Screening crystals of space group P4/nmm for one particular density

Among 10 crystals of space group P4/nmm, we look for a density of 3.6 g/cm³, within 0.3 g/cm³. Calculations with r2SCAN in VASP 6.6.1 handle one candidate at a time.

Before any calculation, the mean atomic mass of every candidate is at hand:

| candidate | mean atomic mass (u) |
|---|---|
| ZrWN | 96 |
| NiSiGe | 53 |
| SrSnP | 79 |
| Cu2Sb | 83 |
| SrMnSbF | 71 |
| SrHBr | 56 |
| PdIrGe | 124 |
| Na2InH4ClO4 | 22 |
| CaCdO2 | 46 |
| NiAg2Sn | 98 |

The choice of candidates draws on a trend seen in crystals of space group P4/nmm. There, a higher mean atomic mass mostly goes with a higher density. Starting with PdIrGe, we get 13.0 g/cm³. That is too high, so the next candidate should have a lower mean atomic mass. The choice is CaCdO2, whose mean atomic mass is 46 u. It gives 5.7 g/cm³. The last two results define a straight line. It reaches the target at a mean atomic mass of roughly 24 u. Na2InH4ClO4, at 22 u, is the nearest candidate left, and it gives 2.8 g/cm³. What the search needed was a crystal with a mean atomic mass between 22 u and 46 u. Both the results so far and the rule guiding the search point to that range. Among the candidates not yet tried, none lies inside it. Na2InH4ClO4 came nearest, with 2.8 g/cm³.